This search covers 10 sulfur-doped crystals and looks for a substitution energy of 4.07 eV within 0.30 eV, using r2SCAN as implemented in the unnamed code for one candidate after another. Before starting, it helps to have the distance to the site's neighbours of each candidate at hand. These values come from earlier calculations:

| candidate | crystal structure | defect | mean distance to neighbours (Å) |
|---|---|---|---|
| Ga4Sb2AsP | Pm | S-doped, cell of 32 atoms | 2.4964 |
| LiNbO3 | R3c | S-doped, cell of 40 atoms | 2.3560 |
| CdTe | wurtzite | S-doped, cell of 36 atoms | 2.5991 |
| TaNbMo4P6 | Cm | S-doped, cell of 24 atoms | 2.4859 |
| Ca2SiO4 | I4/mmm | S-doped, cell of 35 atoms | 2.1639 |
| TaNbN2 | Imm2 | S-doped, cell of 32 atoms | 2.3358 |
| LiF | rock salt | S-doped, cell of 54 atoms | 2.2554 |
| AlGa5As6 | R3 | S-doped, cell of 24 atoms | 2.4656 |
| HfP | P6_3/mmc | S-doped, cell of 32 atoms | 2.5758 |
| TiSe | NiAs type | S-doped, cell of 36 atoms | 2.4812 |

To pick candidates we lean on earlier results for sulfur-doped crystals: those with a larger distance to the site's neighbours mostly have a lower substitution energy.

We start with S-doped Ca2SiO4, which gives 6.54 eV. To bring the value down we choose a larger distance to the site's neighbours: S-doped LiF has 2.2554 Å and gives 8.07 eV. The result for S-doped LiF moved away from the target, against the rule of thumb, so the distance to the site's neighbours is not all that counts. We carry on with the search. To bring the value down we choose a larger distance to the site's neighbours: S-doped AlGa5As6 has 2.4656 Å and gives 0.49 eV. Fitting a straight line to the last two results gives an estimated distance to the site's neighbours of 2.3663 Å. S-doped LiNbO3, at 2.3560 Å, is the best match left. It yields 4.19 eV. That is close enough to 4.07 eV, and this crystal is the one we were after.